We search 10 crystals that contain nickel for a Fermi velocity of 6.14 ×10⁵ m/s, within 0.10 ×10⁵ m/s. Each candidate is calculated in turn with PBE in Quantum ESPRESSO. For each candidate, the volume per atom is known from earlier work. The table collects these results.

| candidate | structure | volume per atom (Å³) |
|---|---|---|
| NiPtSe2 | P-3m1 | 17.25 |
| Co2NiIr | Pmm2 | 12.00 |
| MnInNi2 | Heusler | 13.87 |
| BeFeNi2 | P4/mmm | 10.10 |
| Ni2AgSn | Heusler | 14.79 |
| NiCu2Pt | C2/m | 12.65 |
| TiAlCoNi | Pmmm | 12.60 |
| MnCo2Ni | I4/mmm | 11.41 |
| Fe2NiPt | P2/m | 12.77 |
| NiSi | zinc blende | 17.05 |

Earlier results for crystals that contain nickel show that those with a larger volume per atom mostly have a higher Fermi velocity. This guides the choice of candidate.

For BeFeNi2, the first candidate, the Fermi velocity is 4.29 ×10⁵ m/s. This lies below the target. We therefore try TiAlCoNi, whose volume per atom is larger, at 12.60 Å³. Its result is 3.12 ×10⁵ m/s. TiAlCoNi does not follow the rule of thumb. Its result is further from the target. Other factors besides the volume per atom must matter. We go on. Since the result is too low, NiSi comes next. Its volume per atom of 17.05 Å³ is larger. The calculation gives 8.29 ×10⁵ m/s. The last two results define a straight line. It meets the target at a volume per atom of about 15.20 Å³. Ni2AgSn, at 14.79 Å³, is nearest among those left. It yields 6.09 ×10⁵ m/s. The crystal matches the target within the tolerance. The search ends.